Among 11 carbon interstitials, we look for a defect formation energy of 4.219 eV, within 0.100 eV. One candidate at a time, PET-OMat-S calculations in UPET give the defect formation energy.

Earlier calculations give the maximum shift of a host atom for every candidate, as the following table shows.

```
candidate  crystal structure                                                                    defect  max. shift of a host atom (Å)
Li                       bcc                                          C interstitial, cell of 55 atoms                           0.77
Mn3W3C                 Fd-3m                                          C interstitial, cell of 29 atoms                           0.51
Al3Ag                 P4/mmm   C interstitial, −1% biaxial strain in the (001) plane, cell of 33 atoms                           0.29
HfTiNbC3                P3m1                                          C interstitial, cell of 25 atoms                           0.34
LuH2                fluorite                                          C interstitial, cell of 25 atoms                           0.16
Nb2MoN3                 Cmcm                                          C interstitial, cell of 37 atoms                           0.68
TaNbC                   P2/m                                          C interstitial, cell of 25 atoms                           0.12
TaMoN2                 P-3m1                                          C interstitial, cell of 37 atoms                           0.94
YB2                   P6/mmm  C interstitial, −1% biaxial strain in the (0001) plane, cell of 37 atoms                           0.46
CdPt3             Cu3Au type                                          C interstitial, cell of 33 atoms                           0.06
HfNi5                  F-43m                                          C interstitial, cell of 25 atoms                           0.43
```

Earlier results for carbon interstitials show that those with a larger maximum shift of a host atom mostly have a higher defect formation energy. We use this to guide the choice.

The first candidate is the C interstitial in TaNbC, and its defect formation energy comes out as -0.423 eV.

Too low, so we pick the C interstitial in Li, with a larger maximum shift of a host atom of 0.77 Å, and get 1.480 eV.

We need a higher result, so we take the C interstitial in TaMoN2, with a larger maximum shift of a host atom of 0.94 Å. The calculation gives 4.228 eV.

This crystal meets the target of 4.219 eV, so the search ends after three runs.